The lattice parameter c of KLaZr2O6 (P4/mmm) as a function of pressure

In this example, runs with PET-OMAD-S in UPET 0.3.1 are made at different settings of pressure until the lattice parameter c of KLaZr2O6 (P4/mmm) lies within 0.0060 Å of 8.2195 Å. Calculations are available only at the following settings: 0, 2.5, 5 and 10 GPa.

At 0 GPa, the starting point, the result is 8.2472 Å.

Result so far: too high. Physical basis for the next step: pressure usually shortens the lattice parameters. Next setting: 2.5 GPa, giving 8.2170 Å.

This is within the tolerance, so the search ends.

By interpolation between the runs, the exact target of 8.2195 Å would lie at about 2.29 GPa.